We calculate the minimum direct gap of 10 crystals that contain silver one by one with HSE06 in the unnamed code until one lands within 0.1 eV of 1.0 eV.

The table below lists the mean nearest-neighbour distance of each candidate from earlier calculations.

| candidate | structure | mean nearest-neighbour distance (Å) |
|---|---|---|
| NaGa2AgTe4 | I-4 | 2.71 |
| LiAgB2S4 | I-4 | 2.08 |
| LiAgB2Te4 | I-4 | 2.40 |
| AgSbSeS | R3m | 2.79 |
| SrAg2S2 | I4_1/amd | 2.51 |
| InAgSeS | R3m | 2.73 |
| Zn2AlAgTe4 | I-42m | 2.66 |
| Mg2GaAgTe4 | I-42m | 2.70 |
| Ag2SnTe2Se | Cmc2_1 | 2.69 |
| CdAgAuSiS4 | I-4 | 2.29 |

Earlier results for crystals that contain silver show that a larger mean nearest-neighbour distance mostly goes with a smaller minimum direct gap. This guides the choice of the next candidate.

The search begins with InAgSeS. Its minimum direct gap comes out at 0.7 eV. To raise the value, we pick a crystal with a smaller mean nearest-neighbour distance, Zn2AlAgTe4 at 2.66 Å. It gives 2.0 eV. The straight line through the two latest results hits the target near a mean nearest-neighbour distance of 2.71 Å. NaGa2AgTe4, at 2.71 Å, is the nearest remaining choice and returns 1.6 eV. The search ends without a match. The results so far and the search rule put the wanted crystal at a mean nearest-neighbour distance between 2.71 Å and 2.73 Å, but no untried candidate falls in that range. The closest result belongs to InAgSeS, at 0.7 eV.